**Locating a crystal with a chosen density among crystals of space group P6_3/mmc**

The question is which of 13 crystals of space group P6_3/mmc has a density of 5.2 g/cm³, within 0.3 g/cm³. We calculate the density for one candidate at a time, with rev-vdW-DF2 in VASP 6.6.1. The table below lists the mean atomic mass of each candidate, which is already known.

```
candidate  mean atomic mass (u)
TiTe2                       101
MoS2                         53
PbS                         120
Cu                           64
SiC                          20
RuSe2                        86
Ta2Al3Ni                     84
Ge                           73
H                             1
BN                           12
AlSe                         53
VS2                          38
InCu2                        81
```

To guide the choice, we rely on a trend seen in earlier results for crystals of space group P6_3/mmc: where the mean atomic mass is higher, the density is mostly higher as well.

For H, the first candidate, the density is 0.1 g/cm³.

The value falls short of the target. A candidate with a higher mean atomic mass is Cu (64 u), and its result is 9.0 g/cm³.

From a linear estimate through the two most recent results, the target should lie at a mean atomic mass of about 37 u. The next candidate is VS2, with 38 u, and it gives 3.7 g/cm³.

That is too low, so a crystal with a higher mean atomic mass is next: MoS2, with a mean atomic mass of 53 u. It gives 5.0 g/cm³.

That meets the target of 5.2 g/cm³, so the search stops with this crystal.